### Finding the thickness of a film with (0001) faces that gives AlGaO3 (R-3) a chosen electron affinity

The aim here is to find the thickness of a film with (0001) faces that gives AlGaO3 (R-3) an electron affinity of 2.84 eV, within 0.01 eV. All runs use PBE, in GPAW. The crystal structures had been relaxed with PBEsol before these calculations. The available runs are limited to 4.4, 8.8, 13.3 and 17.7 Å.

At 17.7 Å, the first run gives 2.74 eV.

Too low a result at the end of the range leaves only one direction open. The first run gave such a result. The next run therefore uses 8.8 Å. It yields 2.84 eV. That is within the tolerance, so no further run is needed.